# Elastic constant C12 across crystals that contain silver: locating a match

The search covers 11 crystals that contain silver. Goal: an elastic constant C12 of 48.1 GPa, within 4.0 GPa. Each candidate is run separately with PET-MAD-S 1.6 in UPET. The formation energy of every candidate is known from earlier calculations and listed below.

```
candidate           formation energy (eV/atom)
GaAgTeSe (P3m1)                          −0.36
InAg9SnBi (P3m1)                          0.04
TiAgRu2 (P4/mmm)                         −0.05
LiCdAg2 (P4/mmm)                         −0.14
Cu2AgAsSe4 (I-42m)                       −0.17
Ca2AgSb (Heusler)                        −0.74
Ag2HgGe (F-43m)                           0.27
Cs2AgAsCl6 (Fm-3m)                       −1.44
BeAg2GeS4 (I-42m)                        −0.52
CuAgRhIr (P3m1)                           0.14
Li4AgI5 (R-3m)                           −1.28
```

Among crystals that contain silver, those with a higher formation energy mostly have a higher elastic constant C12, according to earlier results. The choice follows that. First up: Li4AgI5. Result: 13.7 GPa. The last result is below the target, so the search moves to a higher formation energy. BeAg2GeS4, with −0.52 eV/atom, gives 56.8 GPa. The last two points suggest, on a straight line, a formation energy of about −0.67 eV/atom. With −0.74 eV/atom, Ca2AgSb is the closest remaining choice, giving 24.0 GPa. No match was found. Given the rule that guided the search and the values found so far, the formation energy of the wanted crystal should fall between −0.74 eV/atom and −0.52 eV/atom. Every untried candidate lies outside that range. The nearest value came from BeAg2GeS4, at 56.8 GPa.